### Finding a crystal with a wanted effective hole mass among crystals that contain oxygen

The aim is to find, among 12 crystals that contain oxygen, one with an effective hole mass of 1.62 mₑ (tolerance 0.06 mₑ). Each candidate is calculated in turn with r2SCAN in VASP 6.6.1.

The table lists the minimum direct gap of each candidate, taken from earlier calculations.

| candidate | structure | minimum direct gap (eV) |
|---|---|---|
| Sc2ZnO4 | R3m | 3.5 |
| BaSrCa2Sb2O | I4mm | 1.0 |
| Zr3TiO8 | Pmm2 | 3.2 |
| Sc3Ge2N3O4 | I-4m2 | 2.5 |
| ZrHf2TiO8 | Cmmm | 3.0 |
| Zr3SiO8 | Pmmm | 1.9 |
| MgGeO2 | R-3m | 1.9 |
| ZrHfSnO6 | P3m1 | 3.6 |
| NbSi2BiO8 | I-4m2 | 1.2 |
| RbBrO3 | R3m | 4.3 |
| BaSr2Ti3O9 | P-3m1 | 2.5 |
| Li2TaNbO6 | R-3 | 3.4 |

Among crystals that contain oxygen, a larger minimum direct gap has mostly gone with a larger effective hole mass in earlier results. The choice follows this.

Starting with Li2TaNbO6, the effective hole mass comes out as 1.71 mₑ. Above the target, hence Zr3TiO8 next, whose minimum direct gap of 3.2 eV is smaller. Result: 1.61 mₑ. This lies close enough to the target of 1.62 mₑ, which makes this crystal the answer.